## Selecting a crystal by band gap among crystals that contain germanium

Among 14 crystals that contain germanium, a crystal with a band gap of 0.5 eV, within 0.1 eV, is sought. Each band gap comes from an HSE06 calculation in VASP, done one candidate after another. rVV10 was used beforehand to relax the crystal structures.

The table lists the mean atomic mass of each candidate, which is already known.

```json
[
  {"candidate": "Ge2SeS (P2_1/m)", "mean atomic mass (u)": 64.1},
  {"candidate": "Ga2GeBi2Te7 (P-3m1)", "mean atomic mass (u)": 126.9},
  {"candidate": "GeTe (NiAs type)", "mean atomic mass (u)": 100.1},
  {"candidate": "V2Ge2Te5 (P-3m1)", "mean atomic mass (u)": 98.3},
  {"candidate": "Sc2Ge2Te5 (P-3m1)", "mean atomic mass (u)": 97.0},
  {"candidate": "Sc2Ge2SeS4 (P3m1)", "mean atomic mass (u)": 49.2},
  {"candidate": "GeSnSeS (Pm)", "mean atomic mass (u)": 75.6},
  {"candidate": "GeS (R3m)", "mean atomic mass (u)": 52.3},
  {"candidate": "Ge3SnSe3S (Pm)", "mean atomic mass (u)": 75.7},
  {"candidate": "ScGeSnSbSe5 (P3m1)", "mean atomic mass (u)": 83.7},
  {"candidate": "Sc2Ge2S5 (P-3m1)", "mean atomic mass (u)": 43.9},
  {"candidate": "Ge2Sb2Te5 (P-3m1)", "mean atomic mass (u)": 114.1},
  {"candidate": "Sc2Ge2Se5 (P-3m1)", "mean atomic mass (u)": 70.0},
  {"candidate": "Ge2Sb2Se5 (P-3m1)", "mean atomic mass (u)": 87.1}
]
```

For crystals that contain germanium, earlier results indicate that the band gap is mostly smaller where the mean atomic mass is higher, which informs the choice of candidate. Ge2SeS is the first candidate. Its band gap is 1.8 eV. Since the result is too high, Ge2Sb2Te5 is chosen for its higher mean atomic mass (114.1 u). It gives 0.6 eV. Here the result falls within the tolerance, identifying this crystal as the one looked for.